Strain along [010] under uniaxial stress as a control on the transverse strain of Ta3NbO10 (Pm)

We sought the strain along [010] under uniaxial stress at which the transverse strain of Ta3NbO10 (Pm) reached 0.052 % to within 0.010 %, using PBE calculations in VASP 6.6.1. The available runs covered -1, -0.5, +0.5 and +1 % and no other settings.

At +0.5 %, the first result was -0.044 %. Because a crystal that is stretched in one direction usually shrinks across it, and the value so far was too low, we moved to -1 %. It gave 0.127 %. A linear estimate from the last two runs put the target near -0.34 %, so we ran at -0.5 %, the closest setting available. It gave 0.050 %. The value was within the tolerance, which ended the search.